Among 8 crystals of space group P3m1 that contain selenium, a crystal with an effective hole mass of 0.185 mₑ, within 0.010 mₑ, is sought. Each candidate is calculated in turn with PBE+D3 using VASP. The band gap of each candidate is known from earlier calculations and is listed below.

```json
[
  {"candidate": "Al4Te2SeS", "band gap (eV)": 1.016},
  {"candidate": "In4Se3S", "band gap (eV)": 0.378},
  {"candidate": "Ga4TeSeS2", "band gap (eV)": 0.382},
  {"candidate": "Cd3Sn3Se5S", "band gap (eV)": 0.454},
  {"candidate": "Ga3InSe4", "band gap (eV)": 0.518},
  {"candidate": "Al4TeSe2S", "band gap (eV)": 0.863},
  {"candidate": "Ga4TeSe2S", "band gap (eV)": 0.596},
  {"candidate": "Al4Se3S", "band gap (eV)": 1.211}
]
```

The choice of candidates follows a trend seen in earlier results for crystals of space group P3m1 that contain selenium, where a larger band gap mostly goes with a larger effective hole mass.

For Al4TeSe2S, the first candidate, the effective hole mass comes out as 0.314 mₑ. Since the value exceeds the target, a crystal with a smaller band gap is chosen next. This is Ga3InSe4, at 0.518 eV, which gives 0.178 mₑ. The search ends here, since this crystal meets the target within the tolerance.